Using PBE in FLEUR, I calculate the minimum direct gap of 8 crystals of space group P4mm one at a time until one gives 0.56 eV within 0.08 eV. Before these calculations, the structures were relaxed with r2SCAN. The mean atomic mass of each candidate is already known and is listed below.

```
candidate  mean atomic mass (u)
SnPbBr2F2                 87.29
SnPbI2F2                 102.95
NaSn2BiO6                 56.54
PbZrO3                    69.28
YScIn2N4                  52.44
YScGa2N4                  41.17
SnPbCl2F2                 72.47
PbTiO3                    60.61
```

My choice was guided by earlier results for crystals of space group P4mm. In these, a higher mean atomic mass mostly comes with a larger minimum direct gap.

I start with PbZrO3, whose minimum direct gap comes out at 2.68 eV. Too high, so next comes YScIn2N4 with a lower mean atomic mass of 52.44 u, giving 0.67 eV. To bring the value down, I pick YScGa2N4, with a lower mean atomic mass (41.17 u), and get 0.53 eV. So this crystal is the one I was looking for, found after three runs.